The question is at which thickness of a film with (0001) faces the mean nearest-neighbour distance of Zr3CN (R-3) reaches 2.1382 Å, within 0.0050 Å. I answer it with PET-OMat-S calculations in UPET. I can run the calculation at 5.3, 10.5, 15.8 and 21.1 Å and at no other setting.

At 15.8 Å the result is 2.2308 Å. This is above the target, but one run alone does not show the trend. The second run, at 21.1 Å, gives 2.2433 Å. Wrong direction. The next run is at 5.3 Å, on the other side, with 2.1373 Å. This value is acceptable, and I stopped the search.